We search 11 crystals of space group P-43m that contain phosphorus for one whose bulk modulus equals 57.4 GPa within 4.0 GPa. Each candidate requires a calculation with PET-OMat-S, carried out in UPET.

Earlier calculations give the volume per atom for each candidate, as shown below.

| candidate | volume per atom (Å³) |
|---|---|
| Zn3Cu3P4 | 16.9 |
| Y3BePS4 | 22.7 |
| Al4AsP3 | 21.5 |
| Si3P4 | 18.8 |
| SrLiAl3P4 | 22.8 |
| GaB3P4 | 13.8 |
| In4Sb3P | 33.8 |
| Al4PN3 | 12.9 |
| B4P3N | 10.2 |
| Ga3BP4 | 18.2 |
| Li4Zn4As3P | 17.2 |

The choice is guided by earlier results for crystals of space group P-43m that contain phosphorus, which show that those with a larger volume per atom mostly have a lower bulk modulus.

We begin with Ga3BP4, which gives 90.0 GPa. Too high. We move to a larger volume per atom and take SrLiAl3P4, whose volume per atom is 22.8 Å³. The result is 58.1 GPa. This agrees with the target of 57.4 GPa within the tolerance, which identifies the crystal sought after two runs.